Goal: find which of 10 crystals that contain silicon has a minimum direct gap of 3.8 eV, within 0.2 eV. Candidates are calculated one at a time with HSEsol in VASP 6.6.1. The structures used here had been relaxed with r2SCAN. For guidance, the table gives the mean atomic mass of every candidate, already known.

```
candidate,structure,mean atomic mass (u)
ZnIn2SiO6,P-6m2,41.9
Si4Ge5Sn,I-4,59.4
LiSiBO4,I-4,15.7
SiSn,wurtzite,73.4
LaNbSi2O8,I-4m2,34.7
ScNbSi2O8,I-4m2,26.8
SiGe5P8,Pm,45.6
NaSr2SiI,P4mm,70.6
Ca3SiO,Pm-3m,32.9
YNbSi2O8,I-4m2,30.5
```

The choice is guided by earlier results for crystals that contain silicon: there, a higher mean atomic mass mostly means a smaller minimum direct gap. SiGe5P8 comes first and gives 0.4 eV. Too low. We move to a lower mean atomic mass and take ScNbSi2O8 (26.8 u), which gives 4.7 eV. The last two results, joined by a straight line, point to a mean atomic mass near 30.7 u. Among those left, YNbSi2O8 at 30.5 u is closest, and it gives 4.3 eV. Linear estimate from the last two results: mean atomic mass about 35.1 u. Nearest remaining: LaNbSi2O8, with 34.7 u, giving 3.9 eV. This is the crystal that was looked for, and the search ends.